## Picking a crystal by mean nearest-neighbour distance among crystals of space group P2_1/c

In this exercise, the mean nearest-neighbour distance of 12 crystals of space group P2_1/c is calculated one at a time with PBE+D3(BJ) in GPAW 26.7.0 until one comes within 0.030 Å of 2.769 Å.

Each candidate's mean atomic mass is given below. It does not need to be calculated:

```
candidate	mean atomic mass (u)
SiS2	30.7
TaCl5	59.7
CuTe2I	111.4
CuTe2Cl	88.5
BiTeI	154.5
BiSe	144.0
P2Se3	59.8
BiBr3	112.2
ZrS2	51.8
CrF2	30.0
AgF2	48.6
CuTe2Br	99.7
```

For crystals of space group P2_1/c, the mean atomic mass and the mean nearest-neighbour distance mostly rise together in earlier results, with a higher mean atomic mass going with a larger mean nearest-neighbour distance. The choice below follows this. The first candidate is AgF2, with a mean nearest-neighbour distance of 2.093 Å. That is too low, so the next candidate should have a higher mean atomic mass: BiSe, with 144.0 u. It gives 2.755 Å. That is within the tolerance, so this crystal is the answer, found after two runs.